The band gap of MnCdSe2 (Cm) as a function of biaxial strain in the (100) plane

This section determines the biaxial strain in the (100) plane at which the band gap of MnCdSe2 (Cm) reaches 2.691 eV, within 0.006 eV. The answer is obtained from PBE0 calculations in VASP 6.6.1. The calculations used structures previously relaxed with r2SCAN. The available runs are restricted to the settings 0, +1, +2 and +3 %.

The search starts at +1 %, where the result is 2.808 eV.

As the value is too high and its dependence on the setting is not yet known, the next run is placed at +3 %. It gives 2.693 eV.

The value is within the tolerance of the target, so the search stops here, after two runs in total.